This search looks for the strain along [010] under uniaxial stress that brings the transverse strain of VWO4 (Cmmm) to -0.08 %, within 0.02 %, using PBE in VASP. The settings open to us are limited to -1, -0.5, +0.5 and +1 %.

Starting at +1 %: -0.17 %. Next run: -0.5 %, chosen because the value is too low and a crystal that is stretched in one direction usually shrinks across it. It gives 0.10 %. By a straight line through the last two points, the target lies at about +0.50 %. The run at +0.5 %, the closest setting available, gives -0.09 %. The search ends with this run, as the result lies within the tolerance.